For ZrCo6Ge6 (P6/mmm), the biaxial strain in the (0001) plane giving a volume per atom of 12.977 Å³ within 0.030 Å³ is located by calculations with r2SCAN+rVV10 in the unnamed code. Runs can be performed at 0, +1, +2 and +3 %, and at no other setting.

The search starts at +2 %, with a result of 13.169 Å³. It is known that stretching a crystal usually gives it more volume. As the value was too high, the search moved to 0 %, and the result was 12.794 Å³. A straight line through the last two runs reaches the target at about +1.0 %. The nearest available setting is +1 %, which gives 12.982 Å³. This meets the target: at +1 %, the value is 12.982 Å³, found after three runs.

Table of all runs, listed in the order in which they were carried out:

| strain (%) | volume per atom (Å³) |
|---|---|
| 2 | 13.169 |
| 0 | 12.794 |
| 1 | 12.982 |